Pressure as a control parameter for the Fermi velocity of MoP (WC type)

Calculations with PBE in VASP are used to locate the pressure at which MoP (WC type) has a Fermi velocity of 6.4 ×10⁵ m/s, within 0.1 ×10⁵ m/s. Calculations are available only at 0, 2.5, 5 and 10 GPa.

The first run, at 0 GPa, gives 6.0 ×10⁵ m/s. A value that is too low at the extreme setting of the range leaves only one direction open. The search continued with 2.5 GPa and obtained 6.1 ×10⁵ m/s.

A straight line through the previous two results crosses the target at about 10.0 GPa. Taking the nearest available setting, 10 GPa, yields 6.4 ×10⁵ m/s. This satisfies the tolerance around the target 6.4 ×10⁵ m/s, and the search concludes after three runs.